To find the pressure at which CdCu2SnO4 (P-3m1) attains a volume per atom of 12.57 Å³, within 0.04 Å³, we performed a series of PET-OMat-S+D3(BJ) calculations with UPET. Since runs are possible only at 0, 1, 2 and 3 GPa, the answer is restricted to these values.

The search started from 0 GPa, which gives a value of 12.93 Å³. It is known that pressure lowers the volume per atom. As the current result was too high, this pointed to 2 GPa as the next setting, and the run there gave 12.49 Å³. As the target is bracketed by 0 GPa and 2 GPa, we next calculated at 1 GPa, which lies between them, and found 12.71 Å³. No available setting reached the target of 12.57 Å³ within the tolerance. Although it lies between the results for the adjacent settings 1 GPa and 2 GPa, both miss it, with 2 GPa coming closest at 12.49 Å³. A straight line between the two results would reach the target at about 1.6 GPa.